**Locating the biaxial strain in the (100) plane that gives ZrTiO4 (Cmmm) a chosen in-plane stress**

This brief seeks the biaxial strain in the (100) plane that brings the in-plane stress of ZrTiO4 (Cmmm) to -3.9 GPa within 0.8 GPa, using PBEsol in VASP. The choice of setting is confined to -1.6, -0.8, +0.8 and +1.6 %.

First run: 7.7 GPa at +1.6 %.

So far the value is too high. It is known that more stretching needs more tensile stress. Accordingly, -0.8 % is tried next and gives -4.4 GPa. The result is close enough to the target, and no further runs are needed.